## A search over films that contain sulfur for a given electron affinity

Among 13 films that contain sulfur, I looked for one with an electron affinity of 2.466 eV to within 0.090 eV. The calculations were done with LDA in GPAW, one candidate at a time. Before these calculations, the structures had been relaxed with PBEsol. Earlier calculations give the band gap for every candidate, as follows:

```
candidate	crystal structure	film	band gap (eV)
Bi4Te3S3(010)	Cm	4.2 Å	1.278
GeS(11-20)	R3m	9.4 Å	0.730
TeS2(10-11)	–	10 Å, S at the surface	0.275
HfSO(001)	P2_13	8.4 Å	2.006
CdBiS2Cl(001)	Pnma	18.8 Å	0.894
CdPbS2(100)	Pmn2_1	7.7 Å	1.496
HfSnS4(110)	–	8 Å, S at the surface	0.819
Hf3Sn3Se2S10(110)	–	8 Å, Se at the surface	0.663
Ge5Te2Se2S(010)	Cm	4.0 Å	0.903
CdHgSeS(11-20)	R3m	4.2 Å	1.439
NaHS(100)	–	11 Å, Na at the surface	2.765
HfSnS3(010)	Pnma	3.7 Å	1.912
Sn2TeS(010)	Cm	4.3 Å	1.078
```

The choice was guided by earlier results for films that contain sulfur, where those with a larger band gap mostly had a smaller electron affinity.

Starting with CdPbS2(100), the result was 3.984 eV. Since the result is above the target, I moved to a larger band gap and took NaHS(100) (2.765 eV), which gave 2.409 eV. That matches the target of 2.466 eV within the tolerance, so this is the crystal I was looking for. It took two runs to find it.